It is to be determined which of 8 crystals that contain titanium reaches a transverse speed of sound of 2.62 km/s, with a tolerance of 0.04 km/s. The calculations are run one candidate at a time in MACE, with MACE-MPA-0. The candidates are listed with their known mean atomic mass.

```
candidate	structure	mean atomic mass (u)
TiCo2Mo	Cmmm	65.42
Ti5V3Cr16	P-43m	51.00
Li8TiSnO8	Amm2	19.45
Ti2CuRu	P4/mmm	65.09
TiNbAl3Co3	R-3m	49.81
TiAl3N4	Pm	23.11
TiW2	CdI2 type	138.52
EuTiSO2	P4/mmm	52.78
```

Earlier results for crystals that contain titanium show that those with a higher mean atomic mass mostly have a lower transverse speed of sound. This was used to guide the choice of candidates.

Ti5V3Cr16 is calculated first, and its transverse speed of sound comes out as 3.01 km/s. The result is above the target. TiCo2Mo, whose mean atomic mass is higher (65.42 u), is calculated next, and 2.73 km/s is obtained. The value lies above the target, and a candidate with a higher mean atomic mass is taken: TiW2 (138.52 u), which gives 2.59 km/s. The search is complete at this point. The crystal sought is this one, found after three runs.